### Choosing the pressure that gives Ba2SrO3 (Cmcm) a target lattice parameter b

In this exercise we ask at which pressure the lattice parameter b of Ba2SrO3 (Cmcm) reaches 6.23 Å, within 0.01 Å. We answer it with r2SCAN calculations in the unnamed plane-wave code. The available settings are limited to 0, 1.5, 3, 4.5 and 6 GPa.

Our first try is at 0 GPa, and it comes out at 6.40 Å.

The current value is too high, and pressure usually shortens the lattice parameters. Both together point to 3 GPa as the next setting. Running it gives 6.31 Å.

Drawing a straight line through the last two points, we expect the target near 5.7 GPa. We run the closest setting, 6 GPa, and get 6.24 Å.

This is within the tolerance, so the search ends here.

For reference, here are all the runs from this exercise, in the order they were carried out.

| pressure (GPa) | b (Å) |
|---|---|
| 0 | 6.40 |
| 3 | 6.31 |
| 6 | 6.24 |